Finding the biaxial strain in the (110) plane at which CdTe (zinc blende) reaches a chosen volume per atom

For CdTe (zinc blende), the question is what biaxial strain in the (110) plane gives a volume per atom of 33.67 Å³, within 0.03 Å³. Runs at different settings were calculated in VASP with PBEsol. It should be kept in mind that runs are possible only at -1.5, -1, -0.5 and 0 %.

The first run, at -1 %, gives 33.86 Å³.

The current result is too high. From physics it is known that stretching a crystal usually gives it more volume. Following this, the next run used -1.5 % and gave 33.69 Å³.

This meets the target of 33.67 Å³ within the tolerance, and the search ends.